Which biaxial strain in the (0001) plane gives NbSi2B (R3m) a volume per atom of 14.10 Å³, within 0.04 Å³, is the question here, and calculations with PBEsol in GPAW 26.7.0 settle it. Runs are available at -1.5, 0, +1.5 and +3 % and at no other settings.

The first run, at -1.5 %, gives 13.36 Å³.
The current result is too low, and stretching a crystal usually gives it more volume. The next run therefore uses 0 % and yields 13.63 Å³.
A straight line through the last two runs reaches the target at about +2.6 %. The nearest available setting is +3 %, and it gives 14.12 Å³.
This is within the tolerance of the target value, so the search ends.